A volume per atom of 12.29 Å³, within 0.30 Å³, is sought among 9 crystals that contain oxygen, calculating the candidates one by one with SOGGA in VASP.

Each candidate's mean atomic mass, known beforehand, is given below.

| candidate | structure | mean atomic mass (u) |
|---|---|---|
| BaTiO3 | R-3 | 46.6 |
| HfSi3O8 | Immm | 32.6 |
| Y3AlO6 | R3 | 39.0 |
| LiTaO3 | cubic perovskite | 47.2 |
| Sr2ScBiO6 | R-3 | 52.5 |
| LaScO3 | P-6m2 | 46.4 |
| CaTiO3 | cubic perovskite | 27.2 |
| Cu2HgSiO4 | Pmn2_1 | 52.5 |
| WS2O | P4/mmm | 66.0 |

In crystals that contain oxygen, as earlier results show, the volume per atom mostly rises with the mean atomic mass, being larger where the mean atomic mass is higher, and the choice follows this.

For HfSi3O8, the first candidate, the volume per atom comes out as 9.00 Å³. The result is too low, which points to a higher mean atomic mass. The next candidate is therefore LaScO3, with a mean atomic mass of 46.4 u, and it gives 18.19 Å³. A straight line through the two latest results suggests a mean atomic mass near 37.5 u. The remaining crystal closest to it is Y3AlO6 (39.0 u), with a result of 12.39 Å³. This crystal matches the target, and the search ends here.